The goal is the pressure that brings the volume per atom of MgTiO3 (R-3c) to 10.01 Å³, within 0.03 Å³. We calculate with PBEsol in VASP. For this question, the data set offers runs at 0, 3, 6 and 12 GPa and nowhere else.

We start at 0 GPa and obtain 10.18 Å³. Because the value is too high and pressure lowers the volume per atom, the search chooses 6 GPa next. That run returns 9.89 Å³. A straight line through the two latest runs hits the target at roughly 3.5 GPa. At 3 GPa, the nearest available setting, the result is 10.03 Å³. This value falls within the tolerance of the target, so the search ends here after three runs.